### Search among crystals that contain phosphorus for a crystal with a specified band gap

To identify a crystal with a band gap of 2.292 eV (tolerance 0.050 eV) among 9 crystals that contain phosphorus, PBEsol0 calculations were run in PySCF for one candidate at a time. All crystal structures had been relaxed with PBEsol before these calculations. The search was guided by the known mean atomic mass of each candidate, given in the table below.

| candidate | structure | mean atomic mass (u) |
|---|---|---|
| GaInP2 | P-4m2 | 61.6 |
| AlIn3As3P | P3m1 | 78.4 |
| CaCd2P2 | P-3m1 | 65.4 |
| AlInP2 | P-4m2 | 50.9 |
| Ga2In2SbAs2P | Pm | 84.0 |
| InP | zinc blende | 72.9 |
| GaP | zinc blende | 50.3 |
| AlGa3As2P2 | P-4m2 | 56.0 |
| K2CuP | Cmcm | 43.2 |

Earlier results for crystals that contain phosphorus had shown a tendency for those with a higher mean atomic mass to have a smaller band gap, and the search made use of this.

For Ga2In2SbAs2P, the first crystal calculated, the result was 0.435 eV.

As the last result was too low, the search moved to a lower mean atomic mass and took AlInP2 (50.9 u), giving 2.885 eV.

Fitting a straight line to the last two points gave a mean atomic mass of roughly 58.9 u for the target. The candidate nearest to this, GaInP2 (61.6 u), gave 2.320 eV.

With this result, the crystal that was looked for had been found.